Problem: for SiC (wurtzite), which biaxial strain in the (0001) plane brings the minimum direct gap to 3.733 eV within 0.020 eV? Each trial is a PBEsol calculation in Quantum ESPRESSO 7.5. Runs are possible only at 0, +1, +2 and +3 %.

Start at 0 %: the result is 3.859 eV.

Since the first run sat at the end of the range and came out too high, the search can move in one direction only. Step: +2 %, giving 3.596 eV.

The last two runs, joined by a straight line, meet the target at about +1.0 %. At +1 %, the nearest setting, the result is 3.728 eV.

The result meets the target 3.733 eV within the tolerance, so no further run is needed.

For reference, all runs of this exercise are tabulated below in the order performed.

| strain (%) | minimum direct gap (eV) |
|---|---|
| 0 | 3.859 |
| 2 | 3.596 |
| 1 | 3.728 |